## Biaxial strain in the (11-20) plane needed for a chosen in-plane stress in ZnS (P6_3mc)

This search finds the biaxial strain in the (11-20) plane for which the in-plane stress of ZnS (P6_3mc) equals -1.48 GPa within 0.30 GPa. Calculations: Stillinger-Weber, LAMMPS. We can only run the calculations at -2.4, -1.2, +1.2 and +2.4 %.

We start at -2.4 %. The result is -3.04 GPa.

The current value is too low, and more stretching needs more tensile stress. We therefore try -1.2 % and get -1.30 GPa.

That is close enough to -1.48 GPa. The search stops after two runs.

An interpolation between runs puts exactly -1.48 GPa at about -1.32 %.